### Crystals that contain rhenium: identification of a crystal with a target formation energy

To identify a crystal with a formation energy of -0.42 eV/atom (tolerance 0.03 eV/atom) among 9 crystals that contain rhenium, candidates were calculated sequentially with PBE+D3(BJ) in VASP. Values of volume per atom for each candidate, from earlier calculations, are listed below.

| candidate | structure | volume per atom (Å³) |
|---|---|---|
| ReMoS4 | Pmma | 17.02 |
| ReWSe4 | Pm | 20.27 |
| TiReSe2S2 | Pm | 18.90 |
| Nb3ReS8 | R3m | 17.90 |
| VReTe2S2 | Pm | 20.17 |
| Re3MoTe8 | Pm | 24.33 |
| Re4Te3Se5 | P3m1 | 20.94 |
| ReTeS | P6_3mc | 19.84 |
| ReWTe2Se2 | P3m1 | 21.65 |

For crystals that contain rhenium, earlier results indicate that a larger volume per atom mostly goes with a higher formation energy. The next candidate is chosen on this basis.

1. The first candidate is ReMoS4. Its formation energy comes out as -0.71 eV/atom.
2. Since the value is below the target, TiReSe2S2 is chosen next for its larger volume per atom of 18.90 Å³. It yields -0.72 eV/atom.
3. For TiReSe2S2, the value shifted in the wrong direction. The volume per atom therefore does not determine the result alone, and further candidates are needed. Since the value is below the target, ReWSe4 is chosen next for its larger volume per atom of 20.27 Å³. It yields -0.38 eV/atom.
4. A linear estimate from the last two results gives a volume per atom of roughly 20.11 Å³. The closest remaining candidate is VReTe2S2 (20.17 Å³), with a result of -0.42 eV/atom.

This crystal is the one sought, and the search ends.